Question: which of 15 point defects in crystals that contain niobium has a change in volume per atom of 6.2 %, within 0.4 %? We calculate the change in volume per atom with PBE in SIESTA, one candidate at a time. The table lists the distance to the site's neighbours of every candidate, taken from earlier calculations.

| candidate | crystal structure | defect | mean distance to neighbours (Å) |
|---|---|---|---|
| Li2NbBiO6 | R-3 | 16.7% P | 2.43 |
| Nb3RuN4 | P3m1 | 16.7% Sn, −0.75% biaxial strain in the (0001) plane | 2.99 |
| BaSrNb2O6 | P4/mmm | 8.33% N | 2.00 |
| Nb2N | P-31m | 11.1% B | 2.22 |
| TiNbPb2O6 | P4/mmm | 8.33% N | 1.96 |
| TaNb4N5 | Amm2 | 25% Zr | 2.30 |
| Ba2ZrNbO6 | P4/mmm | 8.33% Cl | 2.51 |
| TaNb2N3 | R32 | C-doped, −1% biaxial strain in the (0001) plane, cell of 24 atoms | 2.21 |
| K2TaNbO6 | P4/mmm | 8.33% Cl | 2.41 |
| NbCoPb | Imm2 | 25% Fe, +3% biaxial strain in the (110) plane | 2.65 |
| TaNbO5 | Pm | W-doped, cell of 28 atoms | 1.96 |
| NbMoCN | P3m1 | 25% Sb | 2.34 |
| TiNb2C3 | P-3m1 | 16.7% N | 2.25 |
| Nb3Al | Pm-3n | 25% Zn | 2.92 |
| Ti2NbCN2 | Immm | 25% P | 2.41 |

In earlier results for point defects in crystals that contain niobium, distance to the site's neighbours and change in volume per atom mostly rise together: a larger distance to the site's neighbours, a larger change in volume per atom. That tells us where to look.

BaSrNb2O6 with 8.33% N first. Its change in volume per atom is 0.1 %.

The result is below the target, so we move to a larger distance to the site's neighbours. Nb2N with 11.1% B has 2.22 Å and gives 1.2 %.

Since that is too low, we pick a crystal with a larger distance to the site's neighbours, namely K2TaNbO6 with 8.33% Cl at 2.41 Å. It gives 6.5 %.

This is the crystal that was sought, with a value matching 6.2 %.